Among 11 crystals that contain cadmium, the workflow searches for one with a band gap of 2.65 eV within 0.10 eV. The band gap is obtained from SCAN calculations in VASP, one candidate at a time. The crystal structures used here were relaxed beforehand with PBEsol.

Each candidate's mean atomic mass is already known. The table below lists these values.

| candidate | structure | mean atomic mass (u) |
|---|---|---|
| CdHg2 | I4/mmm | 171.2 |
| Sr4CdHgGe2 | R-3m | 101.1 |
| V2ZnCdO7 | C2 | 35.6 |
| MgCdC2O6 | R-3 | 25.7 |
| CdCuAg | Imma | 94.6 |
| ZnCd2Hg2Se5 | Imm2 | 108.6 |
| RbCd2AsSe | I-4m2 | 92.8 |
| MgZn3Cd3Se7 | R3m | 79.3 |
| Zn3Cd2SeS4 | R3m | 62.8 |
| Zn2Cd2GeSn3O12 | R3 | 48.8 |
| Sr2CdOsO6 | Fm-3m | 57.4 |

Previous results for crystals that contain cadmium point to a common trend, in which candidates with a higher mean atomic mass mostly have a smaller band gap. This trend is used to pick the next candidate.

For the first candidate, CdHg2, the calculation gives 0.00 eV. Since the value is too low, a candidate with a lower mean atomic mass is chosen next. This is CdCuAg, whose mean atomic mass is 94.6 u, and its result is 0.00 eV. To bring the value up, the next candidate should have a lower mean atomic mass. The choice is MgCdC2O6, at 25.7 u, which gives 4.36 eV. The last two results, joined by a straight line, meet the target at a mean atomic mass of about 52.7 u. Of the remaining crystals, Zn2Cd2GeSn3O12 (48.8 u) is closest. It gives 1.85 eV. By a straight line through the two latest results, the target lies near a mean atomic mass of 41.4 u. So next is V2ZnCdO7, at 35.6 u: 2.65 eV. With this result inside the tolerance, the crystal is identified, and the workflow stops after five runs.